The pressure at which the lattice parameter a of ScInN2 (R-3m) attains 3.253 Å, to within 0.002 Å, is to be determined. For this purpose, calculations are carried out with PBEsol using VASP 6.6.1. The settings open to calculation are restricted to 0, 2, 4 and 8 GPa.

At 2 GPa, the first run yields 3.242 Å.

Because the current result is too low and pressure usually shortens the lattice parameters, the search proceeds to 0 GPa. The value found there is 3.252 Å. The tolerance is thereby met, and no further runs are needed.